The strain along [0001] under uniaxial stress at which AlCuO2 (R-3m) reaches a target transverse strain

Using LDA in VASP 6.6.1, we look for the strain along [0001] under uniaxial stress at which the transverse strain of AlCuO2 (R-3m) comes to -0.257 %, with a tolerance of 0.050 %. We can only run the calculations at -2, -1, +1 and +2 %.

We begin with a run at -1 %, which gives 0.276 %. So far the result is too high. We know that a crystal that is stretched in one direction usually shrinks across it. This points to +2 %, which yields -0.471 %.

A straight line through the last two runs reaches the target at about +1.1 %. The nearest available setting is +1 %, which gives -0.248 %. The result falls within the tolerance, so no further run is needed.

To keep track of the steps, the table below sets out every run in the order in which it happens.

| strain (%) | transverse strain (%) |
|---|---|
| -1 | 0.276 |
| 2 | -0.471 |
| 1 | -0.248 |